**Adjusting the lattice parameter a of ScAl2Ga3N6 (Cm) by share of N replaced by C**

This section follows a search for the share of N replaced by C at which the lattice parameter a of ScAl2Ga3N6 (Cm) equals 11.77 Å within 0.01 Å, using r2SCAN in VASP. We cannot choose the setting freely, because runs are possible only at 0, 5.56, 8.33 and 16.67 %.

The search begins at 16.67 %, where the value is 11.92 Å.

Since the first run, made at the end of the range, gave a value that was too high, every setting that could lower it lies on the same side. We take 8.33 % next and find 11.80 Å.

From a straight line through the two latest points, the target should lie near 6.2 %. The closest setting available, 5.56 %, yields 11.77 Å.

The value of 11.77 Å at 5.56 % lies within the tolerance, so the search is complete after three runs.